At which biaxial strain in the (001) plane does WMoSi4 (C2/m) attain an in-plane stress of -11.7 GPa (tolerance 1.0 GPa)? This is addressed with PBEsol calculations performed in CP2K. Calculations are available only at the following settings: -2, -1, +1 and +2 %.

The first setting, +1 %, yields 4.8 GPa. The result so far is too high. Given that more stretching needs more tensile stress, -1 % is chosen next and yields -5.7 GPa.

A straight line through the last two runs reaches the target at about -2.1 %. The nearest available setting, -2 %, gives -11.6 GPa. This meets the target of -11.7 GPa within tolerance, and the search stops.